The aim was to find, among 13 crystals that contain tantalum, a crystal whose entropy at 298 K is 29 J/(K·mol of atoms) to within 1 J/(K·mol of atoms). Each candidate was calculated separately using PET-OMAD-S in UPET.

The table below gives the volume per atom of the candidates, taken from earlier calculations.

| candidate | structure | volume per atom (Å³) |
|---|---|---|
| Ta2C | CdI2 type | 13.59 |
| HfTaC2 | P4/mmm | 11.50 |
| TaFeSb | half-Heusler | 17.02 |
| TaSiGe | P4/nmm | 15.84 |
| TaRu3 | Cu3Au type | 14.28 |
| TaN | NiAs type | 10.64 |
| TaAl2B6 | R-3m | 8.74 |
| TaNb3P4 | C2 | 15.54 |
| Ta2AlB6 | R-3m | 8.90 |
| ZrTaC2 | P4/mmm | 11.70 |
| YScTa2O8 | P2 | 12.03 |
| TiTa3C4 | Pm-3m | 10.70 |
| TaW3 | Cmmm | 16.12 |

The choice of the next candidate is guided by earlier results for crystals that contain tantalum, in which a larger volume per atom mostly coincided with a higher entropy at 298 K.

Starting with TiTa3C4, the result is 19 J/(K·mol of atoms).

The value is too low. Moving to a larger volume per atom, the next candidate was TaNb3P4, with 15.54 Å³, and it gave 23 J/(K·mol of atoms).

Since the result is below the target, I chose a crystal with a larger volume per atom, namely TaFeSb (17.02 Å³), which gave 31 J/(K·mol of atoms).

Draw a straight line through the last two points. It reaches the target at a volume per atom of roughly 16.65 Å³. TaW3, at 16.12 Å³, is the closest match left. It gives 35 J/(K·mol of atoms).

The rule of thumb failed for TaW3, whose result lies further from the target. Clearly the volume per atom is not the only influence. Since the result is above the target, I chose a crystal with a smaller volume per atom, namely TaSiGe (15.84 Å³), which gave 28 J/(K·mol of atoms).

The result agrees with 29 J/(K·mol of atoms), which identifies this crystal as the one sought.